The search covers 11 crystals of space group I-4m2. Mean nearest-neighbour distance is calculated successively with PET-MAD-S 1.6 in UPET until a value within 0.0300 Å of 2.2070 Å is found. Known values of mean atomic mass for all candidates:

```
candidate    mean atomic mass (u)
TiCuAgRu                     80.1
GeSb2Te2Se2                 104.2
ZnSn                         92.0
Ti4CS                        39.3
Ga2BAs3                      62.5
Mg2Hg3Te5                   128.8
MgGaAu                       97.0
ZrTiSe4                      75.8
Cd3Te2Se                    111.9
Si4Ge5Sn                     59.4
ScGeSbTe4                   107.1
```

In earlier results for crystals of space group I-4m2, mean atomic mass and mean nearest-neighbour distance mostly rise together: a higher mean atomic mass means a larger mean nearest-neighbour distance. This informs which candidate is tried.

Candidate 1: TiCuAgRu, result 2.5665 Å. Above target. A candidate with a lower mean atomic mass is taken: Ti4CS, mean atomic mass = 39.3 u, giving 2.1453 Å. This is too low, so a crystal with a higher mean atomic mass is next: Si4Ge5Sn, with 59.4 u. It gives 2.4344 Å. The search ended without a match. Based on the results so far and the rule that guided the search, the wanted crystal should have a mean atomic mass between 39.3 u and 59.4 u. None of the untried candidates lies in that range. The closest result was that of Ti4CS, at 2.1453 Å.